Target: a volume per atom of 15.967 Å³ ± 0.020 Å³ for GaI3O9 (P6_3), by adjusting the biaxial strain in the (0001) plane. Calculations: PBE, VASP 6.6.1. Settings available for runs: 0, +1.2, +2.4 and +3.6 %. Intermediate values are not covered.

The search begins at +2.4 %, with a result of 15.779 Å³.
The current result is too low, and stretching a crystal usually gives it more volume. The search therefore moves to +3.6 % and obtains 15.963 Å³.
The result lies within the tolerance, and the search ends after two runs.